Calculations with PBEsol in Quantum ESPRESSO 7.5 serve to determine the biaxial strain in the (0001) plane at which ScIn3B3 (R3m) reaches a mean nearest-neighbour distance of 2.053 Å, within 0.002 Å. The accessible settings are limited to 0, +1.5, +3 and +4.5 %, and no intermediate values can be run.

At 0 %, the first run gives 2.018 Å. At this stage the value is too low. Given that stretching a crystal usually moves its atoms apart, +1.5 % is the setting to try next, and it gives 2.031 Å. From a linear estimate through the last two runs, the target lies near +4.0 %. The run at +4.5 %, the closest available, gives 2.053 Å. The search is complete, since this value is within the tolerance.